The task is to find the biaxial strain in the (100) plane at which Si3GeO8 (C2/m) has a mean nearest-neighbour distance of 1.7838 Å, to within 0.0020 Å. The calculations use PBEsol in the unnamed code. The data set covers the settings -1, 0, +1 and +2 % and no others.

The first run, at -1 %, gives 1.7676 Å. Because stretching a crystal usually moves its atoms apart, a result that is too low tells us which side to search on. The next run uses 0 % and gives 1.7774 Å. From the last two runs, a linear estimate places the target at roughly +0.7 %. The next run is at +1 %, the closest available setting, and yields 1.7875 Å. For this case no setting is good enough. The target of 1.7838 Å lies between the results for 0 % and +1 %, neighbours in the list of settings, and both miss it by more than the tolerance. +1 % comes closest, at 1.7875 Å, and a straight line through the two results meets the target at about +0.6 %.